Which of 11 crystals of two elements has an effective hole mass of 0.17 mₑ, within 0.01 mₑ? The effective hole mass is calculated with PBE in GPAW 26.7.0, one candidate at a time. Structures were not relaxed with the method used here but earlier, with r2SCAN. Before starting, look at the minimum direct gap of the candidates, which earlier calculations provide:

```
candidate,minimum direct gap (eV)
BeSe (P4_2/mnm),4.19
GeTe (R3m),0.77
AlSb (zinc blende),1.47
TlCl (rock salt),2.44
BeS (P4_2/mnm),4.90
Si3Ge (P3m1),0.77
Bi2Se3 (Pnma),0.99
ZnS (P6_3mc),2.16
Be2C (antifluorite),4.12
SiGe (wurtzite),0.55
InBr (Cmcm),1.34
```

To pick the next candidate, we use a trend seen in earlier results for crystals of two elements: a larger minimum direct gap mostly comes with a larger effective hole mass. The first candidate is TlCl, with an effective hole mass of 0.45 mₑ. Too high. A smaller minimum direct gap is needed, so GeTe (0.77 eV) is next, giving 0.23 mₑ. With the value above the target, SiGe is chosen for its smaller minimum direct gap of 0.55 eV. It yields 0.17 mₑ. That is within the tolerance, so this crystal is the answer, found after three runs.